At which shear strain between [110] and [001] does the mean nearest-neighbour distance of GaAs (zinc blende) reach 2.4403 Å, within 0.0006 Å? To answer this, calculations with r2SCAN+D3(BJ) in GPAW are run at several settings. Runs can be made at 0, +0.75, +1.5 and +2.25 %, but not at values in between or beyond these.

A first calculation at 0 % returns 2.4477 Å. With the first setting at the end of the range giving a value that is too high, there is only one direction left in which to look. The search therefore continues with +1.5 %, which yields 2.4402 Å. This lies within the tolerance of the target, so the search ends here. The runs, interpolated, put the setting for exactly 2.4403 Å at approximately +1.480 %.